The goal is an effective electron mass of 0.334 mₑ, within 0.020 mₑ. The candidates are 9 crystals that contain oxygen. We calculate them one after the other with optB86b-vdW, using VASP 6.6.1. The structures used here come from an earlier relaxation with PBE, which is another method.

We already know the minimum direct gap of every candidate from earlier calculations:

| candidate | structure | minimum direct gap (eV) |
|---|---|---|
| HfZn2SiO6 | R3 | 3.3 |
| HfGeO4 | I4_1md | 1.8 |
| Ta2O5 | C2/m | 3.3 |
| Sr2ZrSnO6 | Pmna | 2.6 |
| HfTi2Pb3O9 | P-3m1 | 2.3 |
| HfSiO4 | Pmc2_1 | 4.8 |
| KScZr2O6 | Pmm2 | 3.4 |
| KLaZr2O6 | Pmm2 | 3.6 |
| HfZn2GeO6 | R3 | 2.8 |

Earlier results for crystals that contain oxygen show a pattern. Those with a larger minimum direct gap mostly have a larger effective electron mass. This guides our choice. Candidate 1 is HfZn2GeO6. We get an effective electron mass of 0.298 mₑ. The value is below the target. So the next crystal should have a larger minimum direct gap. HfZn2SiO6 has 3.3 eV, and it gives 0.350 mₑ. So this crystal is the one we wanted. We stop.